## Finding the share of Al replaced by Ga at which Al3InO6 (R3) reaches a target density

Task: find the share of Al replaced by Ga that gave Al3InO6 (R3) a density of 6.7 g/cm³, to within 0.1 g/cm³. The calculations were done with r2SCAN in the unnamed plane-wave code. Runs could be carried out only at 0, 33.3, 66.7 and 100 %, so the search was restricted to these settings.

At 66.7 %, the first calculation gave 6.2 g/cm³. As the first value was too low and its trend unknown, a second run was made at 0 %, which gave 5.1 g/cm³.

According to a straight line through the two latest points, the target lay near 97 %. A run at 100 %, as close to this as possible, gave 6.7 g/cm³. This fell within the tolerance, so the search was complete after three runs.